# Adjusting biaxial strain in the (11-20) plane to reach a set band gap in AlInAsP (R3m)

This search looked for the biaxial strain in the (11-20) plane that brought the band gap of AlInAsP (R3m) to 1.47 eV, with a tolerance of 0.03 eV, using r2SCAN in the unnamed plane-wave code. Before these calculations, the structures had been relaxed with PBE. Only the settings -0.8, 0, +0.8 and +1.6 % were available for the runs.

At 0 %, the first run gave 1.53 eV. The result was too high. With only one point, the direction was unknown, so -0.8 % was tried next, and it gave 1.57 eV. Since the last change went in the wrong direction, the next run was placed at +0.8 % instead. It gave 1.40 eV. The search ended without a setting that met the tolerance. The target of 1.47 eV lay between the results for the neighbouring settings 0 % and +0.8 %, but neither was close enough. The closer of the two was 0 %, with 1.53 eV. A straight line between the two results reached the target at about +0.37 %.